## Exercise: setting the in-plane stress of Si3Ge2Sn2C3 (R3m) by changing the biaxial strain in the (0001) plane

We want to know at which biaxial strain in the (0001) plane the in-plane stress of Si3Ge2Sn2C3 (R3m) comes to 4.9 GPa, allowing 0.5 GPa either way. LDA calculations in CP2K will tell us. You can only run the calculation at the following settings: -2, -1, +1 and +2 %.

Starting at -1 %, we obtain -2.5 GPa.

The current value is too low. We know that more stretching needs more tensile stress. That points to +2 % as the next setting, and it gives 4.8 GPa.

This lies within the tolerance of the target, so no further runs are needed.